This part asks at which biaxial strain in the (001) plane the density of ZnS (zinc blende) comes to 4.14 g/cm³, with a tolerance of 0.01 g/cm³. To answer this, calculations were run with PBEsol in Quantum ESPRESSO 7.5. Calculations can only be carried out at the following settings: -3, -1.5, 0, +1.5 and +3 %.

The value at 0 %, the first setting tried, is 4.22 g/cm³. Because stretching a crystal usually lowers its density, and the value at this point is too high, it makes sense to move to +3 %. This run gave 4.14 g/cm³. Since this lies within the tolerance, no further runs are needed.